**Finding a crystal with a set band gap among crystals that contain indium**

Goal: find among 10 crystals that contain indium a crystal whose band gap is 1.355 eV, within 0.050 eV. Each candidate was calculated separately with PBE+D3(BJ) in GPAW. We did not relax the structures again. They had been relaxed earlier with PBEsol. The table below gives the known mean atomic mass of each candidate.

```
candidate   structure  mean atomic mass (u)
GaInCu2S4         I-4                    55
Ga2InSb2As       Imm2                    95
AlGaIn6P8          Pm                    65
AlGaIn2O6          Pm                    42
Ga2InP3         I-4m2                    58
In5As2P3           Cm                    82
InAu4Sb            R3                   171
InAgGe2O6         R-3                    46
AlInSbAs           Pm                    85
AlGaInSb3        Imm2                    96
```

For crystals that contain indium, earlier results indicated that the band gap is mostly smaller where the mean atomic mass is higher. The choice was guided by this.

The search began with Ga2InP3. Its band gap was 1.293 eV. The result fell short of the target, so we went to GaInCu2S4, whose mean atomic mass of 55 u is lower. It gave 0.462 eV. This went the wrong way for GaInCu2S4, contrary to the rule of thumb. Clearly the mean atomic mass did not account for everything, and the search continued. Since the result was too low, we chose AlGaIn2O6, with a lower mean atomic mass (42 u). Its result was 1.358 eV. That matched the target of 1.355 eV, and no further crystals were checked.